We look for a crystal among 11 crystals that contain gallium whose band gap is 3.961 eV, to within 0.100 eV. Candidates are calculated one by one with HSEsol in VASP. The atomic positions and cell shapes were taken from a prior relaxation with PBEsol.

The table below gives the mean atomic mass of every candidate, which is known beforehand.

```
candidate    structure  mean atomic mass (u)
GaInAsP            R3m                 72.61
YGaN2             P3m1                 46.66
GaIn3N4          P-43m                 58.78
ScGaIn2O6        P-6m2                 44.03
GaInO3             R3c                 46.51
AlGa3SbP3          R3m                 56.35
GaP           wurtzite                 50.35
Ga2InSbAs2        P3m1                 87.64
Ga2SbAs          P-4m2                 84.03
Al3Ga2In3P8         Cm                 50.79
Ga2O3            P-3m1                 37.49
```

In earlier results for crystals that contain gallium, the band gap was mostly smaller when the mean atomic mass was higher. The next candidate is chosen with this in mind.

The first candidate is GaInO3, whose band gap comes out at 3.287 eV. Too low. Moving to a lower mean atomic mass, the search takes Ga2O3, at 37.49 u, which returns 4.028 eV. This is the crystal we were looking for, and the search ends here.